We want a crystal among 8 crystals that contain molybdenum whose maximum atomic spin moment is 3.61 μB to within 0.10 μB. Each candidate is calculated separately with LDA in FLEUR. All structures were taken from an earlier relaxation with r2SCAN.

The density of states near the Fermi level of every candidate is known from earlier calculations and listed below.

\begin{tabular}{lr}
\hline
candidate & DOS within 0.2 eV of the Fermi level (states/eV per atom) \\
\hline
Ba2FeMoO6 (Fm-3m) & 0.196 \\
CoNiMo2 (P3m1) & 1.066 \\
Ba2MnMoO6 (Fm-3m) & 0.285 \\
NbCo6Mo (P4/mmm) & 1.205 \\
CoMo (CsCl type) & 2.047 \\
CoIrMo2 (P3m1) & 1.012 \\
Ba2CoMoO6 (Fm-3m) & 0.450 \\
CoPtMo2 (P3m1) & 1.054 \\
\hline
\end{tabular}

The choice follows a trend from earlier results for crystals that contain molybdenum: where the density of states near the Fermi level is higher, the maximum atomic spin moment is mostly smaller.

1. The first candidate is Ba2CoMoO6, with a maximum atomic spin moment of 2.57 μB.
2. Since the value falls short of the target, we pick Ba2FeMoO6, with a lower density of states near the Fermi level of 0.196 states/eV per atom. Its result is 3.65 μB.

With this result, the crystal fits the target of 3.61 μB, and no further candidates are needed. The search took two runs.